This search examines 13 crystals of two elements for a Debye temperature of 171.48 K, with a tolerance of 20.00 K. Each candidate is calculated individually with PBEsol, using the unnamed plane-wave code.

Known values of the mean atomic mass are listed for each candidate in the table below.

| candidate | structure | mean atomic mass (u) |
|---|---|---|
| NbC | WC type | 52.5 |
| Mo5B6 | Cmmm | 49.5 |
| IrRu2 | CdI2 type | 131.5 |
| TaRh3 | Cu3Au type | 122.4 |
| Li3Cu | Cu3Au type | 21.1 |
| Ta2Ni | I4/mcm | 140.2 |
| Al6Ru | R-3 | 37.6 |
| Au3Pd | Cu3Au type | 174.3 |
| Al2Ru | Cmcm | 51.7 |
| Cd2Ge | antifluorite | 99.1 |
| Ta2Br | C2/m | 147.3 |
| RhSi | P2_13 | 65.5 |
| CaBr2 | Pnnm | 66.6 |

For crystals of two elements, earlier results indicate that the Debye temperature is mostly lower where the mean atomic mass is higher. This trend is used to choose the next candidate.

1. For Ta2Br, the first candidate, the Debye temperature comes out as 266.45 K.
2. This is too high, so a crystal with a higher mean atomic mass is taken next. The choice is Au3Pd, with a mean atomic mass of 174.3 u, and it gives 174.28 K.

The search among the crystals is therefore complete, with this crystal meeting the target of 171.48 K.